The band gap of 10 films with (001) faces is to be calculated with PBE+D3(BJ) in VASP, one candidate at a time, until one meets 3.4 eV within 0.2 eV. The table below gives the mean nearest-neighbour distance of each candidate, taken from earlier calculations.

```
candidate     crystal structure                     film  mean nearest-neighbour distance (Å)
KI(001)                       –   10 Å, K at the surface                                 3.49
SrPb2S3(001)                  –   9 Å, Pb at the surface                                 2.91
LaTe(001)             rock salt                    6.4 Å                                 3.22
Cs2KI3(001)                   –  10 Å, Cs at the surface                                 3.50
Rb2KI3(001)                   –  10 Å, Rb at the surface                                 3.50
SrS(001)                      –   9 Å, Sr at the surface                                 2.96
Cu(001)                     fcc                   10.7 Å                                 2.52
MgO(001)              rock salt                   12.6 Å                                 2.10
GeO2(001)                rutile                    8.7 Å                                 1.85
KNa2I3(001)                   –  10 Å, Na at the surface                                 3.30
```

Previous results for films with (001) faces suggest that their band gap mostly rises with the mean nearest-neighbour distance, being larger where the mean nearest-neighbour distance is larger. This relation guided which candidates were tried.

Starting with Cu(001), the calculated band gap is 0.0 eV. This is too low, so a crystal with a larger mean nearest-neighbour distance comes next: Cs2KI3(001), whose mean nearest-neighbour distance is 3.50 Å. It gives 3.5 eV. That places it within the tolerance, and the search concludes after two runs.